Using PET-MAD-S 1.6 in UPET, I search for the pressure that gives Tl2CuPb2O6 (I4/mmm) a volume per atom of 14.14 Å³, with a tolerance of 0.05 Å³. Only the following settings can be used for a run: 0, 2.5, 5 and 7.5 GPa.

Starting at 0 GPa, I get 14.83 Å³. The value so far is too high. Since pressure lowers the volume per atom, I moved to 5 GPa, which gave 14.14 Å³. This result is close enough to the target of 14.14 Å³, and I end the search after two runs.